Problem: which of 12 crystals that contain aluminium has a maximum zone-centre phonon frequency without LO shift of 737 cm⁻¹, within 20 cm⁻¹? The maximum zone-centre phonon frequency without LO shift is calculated for one candidate at a time with PBEsol in Quantum ESPRESSO 7.5. For each candidate, the mean nearest-neighbour distance from earlier calculations is listed here.

```
candidate          mean nearest-neighbour distance (Å)
AlBN2 (Pmc2_1)                                    1.66
ScAlGa2N4 (P-42m)                                 1.94
ScAl3O6 (R3)                                      1.89
GaAl3As4 (P-43m)                                  2.46
AlCuCl4 (P-42c)                                   2.18
GaAlN2 (P-4m2)                                    1.91
ScAlPd2 (Heusler)                                 2.73
LaAlPb (I4_1md)                                   2.91
AlB2PN2 (I-4m2)                                   1.77
Al2Ir (P-62m)                                     2.57
Al4Ni3Cu (Cmmm)                                   2.49
LiAlCu2 (Heusler)                                 2.51
```

Earlier results for crystals that contain aluminium show that those with a larger mean nearest-neighbour distance mostly have a lower maximum zone-centre phonon frequency without LO shift. This guides the choice of the next candidate.

To start, we take LiAlCu2, which gives 442 cm⁻¹.

To bring the value up, the next candidate has a smaller mean nearest-neighbour distance: ScAlGa2N4 (1.94 Å). It returns 692 cm⁻¹.

Drawing a straight line through the last two points suggests a mean nearest-neighbour distance of roughly 1.84 Å. We take ScAl3O6, with 1.89 Å, and obtain 710 cm⁻¹.

Too low, then. Next is AlB2PN2, whose mean nearest-neighbour distance of 1.77 Å is smaller, and it yields 936 cm⁻¹.

In this exercise the search finds no crystal. The results so far, read with the guiding rule, narrow the mean nearest-neighbour distance of the wanted crystal to the range from 1.77 Å to 1.89 Å. No untried candidate has a value in that range. The best result, 710 cm⁻¹, belongs to ScAl3O6.